This entry tracks a search over biaxial strain in the (001) plane for MgZnS2 (P-4m2). The target is a minimum direct gap of 2.491 eV within 0.010 eV, and each run uses LDA in GPAW 26.7.0. We can run at -0.75, 0, +0.75 and +1.5 %, with nothing in between.

Starting point 0 % yields 2.585 eV. Above target so far. To find out which way to go, the next run is at +0.75 % and gives 2.532 eV.

Drawing a straight line through the two latest results puts the target at about +1.33 %, so +1.5 % is used as the nearest available setting. Result: 2.468 eV. Outcome: nothing within tolerance. Results for the neighbouring settings +0.75 % and +1.5 % lie on either side of 2.491 eV. +1.5 % comes closest with 2.468 eV, and a straight line between the two reaches the target at about +1.23 %.